**Finding the right biaxial strain in the (100) plane for a chosen density in La2InNi2 (P4/mbm)**

We set out to find which biaxial strain in the (100) plane gives La2InNi2 (P4/mbm) a density of 7.381 g/cm³, within 0.010 g/cm³, by calculating with MACE-MPA-0 in MACE. The calculations can only be run at a fixed set of settings, however: 0, +1.2, +2.4 and +3.6 %.

The opening run is made at 0 % and returns 7.428 g/cm³. At this point the value is too high. It is well established that stretching a crystal usually lowers its density, so +1.2 % is the sensible next step. It gives 7.379 g/cm³. That is within the tolerance, so the search stops here.